For ScAlCl6 (single layer), we want an ionisation energy of 9.04 eV (within 0.01 eV) and ask which biaxial strain in its plane gives it. Calculations with HSE06 in Quantum ESPRESSO were used to find out. The geometries were relaxed first, using r2SCAN, and then kept fixed for these calculations. The runs were limited to 0, +0.75, +1.5 and +3 %, so no other settings were available to us.

The run at +1.5 % comes out at 9.07 eV. This is too high, and one run cannot tell us which way to go, so we tried +0.75 % next. It gives 9.03 eV. This meets the target of 9.04 eV within the tolerance, which ends the search.